For 11 crystals of two elements, the aim is to find one with a band gap of 2.11 eV (tolerance 0.10 eV). The band gap was obtained one candidate at a time, using MGGAC in VASP. The crystal structures had been relaxed beforehand with r2SCAN, a different method from the one used here.

The following table lists the mean atomic mass of the candidates, which is known beforehand.

```
candidate	structure	mean atomic mass (u)
GaP	zinc blende	50
TaC	WC type	96
GaAs	zinc blende	72
MoN	WC type	55
GaN	zinc blende	42
GaCo	CsCl type	64
BN	zinc blende	12
SiC	zinc blende	20
GaSb	zinc blende	96
Pd3Se2	R32	95
WN	Cm	99
```

Previous results on crystals of two elements were used as a guide. For these, a higher mean atomic mass has mostly been accompanied by a smaller band gap.

The first candidate is GaCo, for which a band gap of 0.00 eV is obtained.

Too low a value is obtained, so the search moves to a lower mean atomic mass. SiC, at 20 u, gives 2.11 eV.

With the target of 2.11 eV matched within tolerance, the search ends at this crystal after two runs.